### Screening crystals that contain selenium for a chosen band gap

This section records a search among 13 crystals that contain selenium for one with a band gap of 0.60 eV, within 0.04 eV. Each candidate was calculated in turn with PBE+D4 in VASP. All calculations start from structures that I relaxed earlier with PBE+D3(BJ). I already had the mean atomic mass for each candidate, as given below.

```
candidate             mean atomic mass (u)
GaSe (rock salt)                     74.35
In2Se3 (R-3m)                        93.31
Ga6In6TeSe9S2 (P31m)                 83.74
Ga2SeS (C2/m)                        62.62
Al5GaTl6Se9S3 (P31m)                 93.24
Al4Ga2Tl6Se9S3 (Cm)                  95.02
GaIn3Se3S (Cm)                       85.39
AlGa3Te2Se2 (Cm)                     81.16
In4Se3S (P3m1)                       91.03
Ga3InSe3S (P3m1)                     74.12
Ga2SeS (P3m1)                        62.62
Ga2Tl2Se3S (P3m1)                   102.15
Ga3InSe4 (P3m1)                      79.98
```

I relied on a trend seen in earlier results for crystals that contain selenium: where the mean atomic mass is higher, the band gap mostly falls.

My first calculation was for Al4Ga2Tl6Se9S3. The result is 0.38 eV. Since the result is too low, the next candidate has a lower mean atomic mass. I chose In4Se3S (91.03 u), which gives 0.40 eV. The result lies below the target, so the next candidate was Ga6In6TeSe9S2, with a lower mean atomic mass of 83.74 u. Its result is 0.55 eV. The linear estimate from the last two results is a mean atomic mass of about 81.31 u. Among the remaining crystals, AlGa3Te2Se2 with 81.16 u is nearest, and its result is 0.47 eV. Here the result for AlGa3Te2Se2 went against the rule of thumb, away from the target. Since the mean atomic mass does not settle it, the search continues. Since the result is too low, the next candidate has a lower mean atomic mass. I chose Ga3InSe3S (74.12 u), which gives 0.57 eV. This is the crystal sought, with a value that matches 0.60 eV within the tolerance.